**Step by step: choosing the pressure for a wanted Fermi velocity in MgAg (CsCl type)**

In this example, the question is at which pressure the Fermi velocity of MgAg (CsCl type) reaches 13.19 ×10⁵ m/s, within 0.02 ×10⁵ m/s. To answer it, we run calculations with PBEsol in GPAW. Keep in mind that runs can only be done at the following settings: 0, 4, 8, 12 and 16 GPa.

To begin, a run at 0 GPa yields 12.86 ×10⁵ m/s.

At this point the search has one direction open: the first run used an end setting and its value was too low. So 8 GPa is next, and it gives 13.05 ×10⁵ m/s.

The last step went the right way but not far enough, so we go further, to 16 GPa. This gives 13.20 ×10⁵ m/s.

Since this lies within the tolerance, no further runs are needed.

If we interpolate between the runs, the setting for exactly 13.19 ×10⁵ m/s comes out at about 15.47 GPa.